# Screening crystals of space group Imm2 for a target minimum optical phonon frequency

This memo tracks a search over 9 crystals of space group Imm2. Target minimum optical phonon frequency: 36.1 cm⁻¹, within 1.0 cm⁻¹. Runs use PET-OMAD-S+D3(BJ) in UPET, one crystal at a time.

From earlier calculations, the bulk modulus of every candidate is known. It is listed below.

```
candidate	bulk modulus (GPa)
Zn2CdHg2Te5	48.97
Ga5As2P3	78.13
Al5As2P3	81.10
In5As2P3	64.91
GaIn2Sb2As	51.65
Al3SbAsP	70.62
WMo3S8	82.04
Al3In2As5	66.36
Zn5Te2Se2S	63.64
```

Earlier results for crystals of space group Imm2 show that a higher bulk modulus mostly goes with a higher minimum optical phonon frequency. This guides the choice.

Start: Zn5Te2Se2S, with a minimum optical phonon frequency of 40.5 cm⁻¹.

The result is above target. We move to a lower bulk modulus and pick GaIn2Sb2As (51.65 GPa). Result: 36.1 cm⁻¹.

That matches the target of 36.1 cm⁻¹. This is the crystal sought.